**Determining the biaxial strain in the (10-10) plane that yields a target mean nearest-neighbour distance in SiC (P3m1)**

For SiC (P3m1), the biaxial strain in the (10-10) plane is to be found at which the mean nearest-neighbour distance equals 1.904 Å within 0.002 Å. To this end, a series of calculations is performed in MACE 0.3.16 with MACE-MPA-0. Runs were possible at -3, -1.5, 0, +1.5 and +3 % only, and the discussion below is confined to these settings.

At 0 %, the initial calculation yields a value of 1.900 Å. At +3 %, the calculation gives 1.908 Å. This setting was selected because the preceding value was too low and because stretching a crystal usually moves its atoms apart.

A linear estimate based on the last two runs places the target near +1.5 %. The closest setting that can be used is +1.5 %, and there the result is 1.904 Å. This is sufficiently close to the target value of 1.904 Å, and the search ends here.